The aim is to find, among 15 crystals of two elements, a crystal with a density of 3.107 g/cm³, allowing 0.300 g/cm³. Calculations with LDA in VASP are done for one candidate after another. The table below lists the mean atomic mass of each candidate, which is already known.

```json
[
  {"candidate": "B4C", "structure": "R-3m", "mean atomic mass (u)": 11.05},
  {"candidate": "Bi2Te3", "structure": "R3m", "mean atomic mass (u)": 160.15},
  {"candidate": "CuIr", "structure": "WC type", "mean atomic mass (u)": 127.88},
  {"candidate": "Al5W", "structure": "P6_322", "mean atomic mass (u)": 53.12},
  {"candidate": "SiC", "structure": "wurtzite", "mean atomic mass (u)": 20.05},
  {"candidate": "AlCu", "structure": "P3m1", "mean atomic mass (u)": 45.26},
  {"candidate": "Bi2Se3", "structure": "R-3m", "mean atomic mass (u)": 130.97},
  {"candidate": "MnGa", "structure": "P4/mmm", "mean atomic mass (u)": 62.33},
  {"candidate": "Zr2Ir", "structure": "I4/mcm", "mean atomic mass (u)": 124.89},
  {"candidate": "BiSe", "structure": "P-3m1", "mean atomic mass (u)": 143.98},
  {"candidate": "Ti2Pd", "structure": "I4/mmm", "mean atomic mass (u)": 67.38},
  {"candidate": "SnO2", "structure": "P6_3/mmc", "mean atomic mass (u)": 50.24},
  {"candidate": "TiZn", "structure": "CsCl type", "mean atomic mass (u)": 56.62},
  {"candidate": "TiCu2", "structure": "P6/mmm", "mean atomic mass (u)": 58.32},
  {"candidate": "InSb", "structure": "Pmmn", "mean atomic mass (u)": 118.29}
]
```

The choice of candidates is guided by earlier results for crystals of two elements, in which a higher mean atomic mass usually came with a higher density. The search starts with Bi2Te3, whose density is found to be 7.992 g/cm³. This is too high, so a crystal with a lower mean atomic mass is chosen next: InSb, with a mean atomic mass of 118.29 u. It gives 7.441 g/cm³. As the value is too high, the next candidate should have a lower mean atomic mass. For TiCu2, with 58.32 u, the calculation gives 7.833 g/cm³. For TiCu2, the value moved the wrong way despite its mean atomic mass, which shows that other factors play a part. The search goes on. Being above the target, this result leads us to B4C, which has a lower mean atomic mass of 11.05 u. The calculation returns 2.551 g/cm³. The last two results, joined by a straight line, point to a mean atomic mass of about 16.03 u. We take SiC, whose mean atomic mass of 20.05 u is closest, and obtain 3.257 g/cm³. This crystal is therefore the one being looked for, and the search stops.